For BP (wurtzite), the biaxial strain in the (0001) plane is sought at which the minimum direct gap equals 3.109 eV within 0.008 eV. The search uses SCAN as implemented in VASP. Only the settings -1, -0.5, 0, +0.5 and +1 % are available for these runs.

Starting at 0 % yields 3.075 eV. This is below the target, and a single run does not show which way to move, so a second run is made at +0.5 %. It gives 3.037 eV. A straight line through the last two runs reaches the target at about −0.45 %. The nearest available setting is −0.5 %, which gives 3.113 eV. The target is reached to within tolerance, and the search ends.